## Finding the biaxial strain in the (0001) plane that gives AuSn (NiAs type) a target density

We want the biaxial strain in the (0001) plane at which AuSn (NiAs type) has a density of 11.583 g/cm³, give or take 0.040 g/cm³. The runs below use HSE06 in the unnamed code. The settings available are -2.4, -1.2, 0, +1.2 and +2.4 %. No other values can be run.

The first run, at 0 %, gives 11.395 g/cm³. The value so far is too low. Since stretching a crystal usually lowers its density, the next setting to try is -1.2 %, and that gives 11.581 g/cm³. That is within the tolerance, so the search stops here.